This section determines the biaxial strain in the (0001) plane at which the basal-plane phonon-limited resistivity at 300 K of CuSn (NiAs type) equals 5.35 μΩ cm to within 0.05 μΩ cm, using PBEsol calculations in the unnamed plane-wave code. Only the settings -2.4, -1.2, 0, +1.2 and +2.4 % are accessible to the calculations.

The initial run is made at 0 % and yields 5.02 μΩ cm. The value falls short of the target. Since one run does not indicate the direction of change, a second calculation is made at +2.4 %. It gives 5.84 μΩ cm. The straight line through the two most recent results meets the target at roughly +1.0 %. At +1.2 %, the nearest setting that can be used, the calculation gives 5.38 μΩ cm. The target, 5.35 μΩ cm, is thus reached within the tolerance after three runs.